## Matching a wanted minimum direct gap among crystals that contain aluminium

Can one of 9 crystals that contain aluminium reach a minimum direct gap of 7.3 eV? A match within 0.2 eV counts. We test candidates one after another with HSE06, run in VASP. The crystal structures were relaxed beforehand with a different method, PBEsol.

The mean atomic mass of every candidate is already known. The table lists it.

```
candidate   structure  mean atomic mass (u)
YAl2InN4          R3m                    39
AlInTe2          Pnma                    99
AlIn3Cu4O8       P2/m                    47
AlN         rock salt                    20
AlIn3O6            R3                    47
Al2Te3         I4_1md                    87
AlPO4             I-4                    20
Y3Al2InN6        P3m1                    43
AlIn3As4        P-43m                    84
```

Earlier results give a useful hint, at least for crystals that contain aluminium. The mean atomic masses and minimum direct gaps mostly move in opposite directions. So a candidate with a higher mean atomic mass likely has a smaller minimum direct gap.

1. AlIn3As4 comes first. It gives 1.1 eV.
2. To bring the value up, we need a lower mean atomic mass. AlN has 20 u and gives 7.2 eV.

That matches the target of 7.3 eV. The search ends here, after two runs.